Here the question is which of 12 crystals of three elements reaches a band gap of 6.384 eV within 0.200 eV, answered by calculating one candidate at a time with MS2 in GPAW 26.7.0. Before these calculations, the structures had been relaxed with LDA.

Already available for all candidates is the mean atomic mass, as listed here.

```
candidate	structure	mean atomic mass (u)
GaInN2	Pmn2_1	53.14
Ga3AsP2	P3m1	57.67
Zn2SeS	P-4m2	60.45
GaIn3Te4	I422	115.57
NbAlRu2	P4/mmm	80.51
TiGaNi	P-62m	58.76
Tl2BiSb	P-4m2	184.88
HfGeO4	Cmmm	52.52
Si4GeC	Imm2	32.83
KLaO2	R-3m	52.50
In3AsP2	I-4m2	80.22
CaClF	P4/nmm	31.51
```

The choice of candidates was guided by earlier results for crystals of three elements, in which those with a higher mean atomic mass mostly show a smaller band gap. The search opens with Tl2BiSb, whose band gap comes out at 0.000 eV. Below target. Next is KLaO2, chosen for its lower mean atomic mass (52.50 u), with the result 3.982 eV. Since the value is below the target, the next choice is CaClF, whose mean atomic mass is lower at 31.51 u. The result is 6.256 eV. Thus CaClF is the crystal sought, with 6.256 eV, found in three runs.